Using rev-vdW-DF2 in VASP, we calculate the ionisation energy of 12 sheets that contain indium one after the other until one reaches 5.277 eV within 0.060 eV. The following table gives, for every candidate, the band gap known from earlier calculations.

| candidate | form | band gap (eV) |
|---|---|---|
| InB2N3 | 3 layers | 2.08 |
| GaInS3 | 2 layers | 1.76 |
| In2Te5 | single layer | 1.05 |
| In2SbCl | single layer | 0.92 |
| In2SeS | single layer | 1.62 |
| Al2InTlBr8 | single layer | 2.36 |
| InSiTe3 | 3 layers | 0.42 |
| GaIn3Se3S | single layer | 1.45 |
| MgIn2Se4 | single layer | 0.70 |
| Ga3In3Se4S2 | 2 layers | 1.12 |
| InSe | single layer | 1.49 |
| InI | 2 layers | 1.75 |

Earlier results for sheets that contain indium show that those with a larger band gap mostly have a higher ionisation energy. This guides the choice of candidates.

We take InB2N3 first and obtain an ionisation energy of 5.624 eV. We are above the target and move to GaInS3, whose band gap of 1.76 eV is smaller. This gives 6.856 eV. The result for GaInS3 moves away from the target, against the rule of thumb, so the band gap is not all that counts. We continue the search. We are above the target and move to InSiTe3, whose band gap of 0.42 eV is smaller. This gives 5.281 eV. With this crystal the search reaches its goal. It takes three runs in all.